Finding the pressure that gives GaInCu2O4 (P-3m1) a chosen change in volume per atom

The question here is at which pressure the change in volume per atom of GaInCu2O4 (P-3m1) reaches −8.271 %, to within 0.300 %. We answer it with MACE-MPA-0 calculations in MACE. Any answer must be taken from the settings that can actually be run, which are 3, 6, 9 and 12 GPa.

We start at 3 GPa, which gives −2.314 %. With the first run at the end of the available range and its result too high, the search can only move one way. Next is 6 GPa, which gives −4.479 %. A straight line through the last two runs reaches the target at about 11.3 GPa. The nearest available setting is 12 GPa, which gives −8.410 %. The result lies within the tolerance, which ends the search after three runs.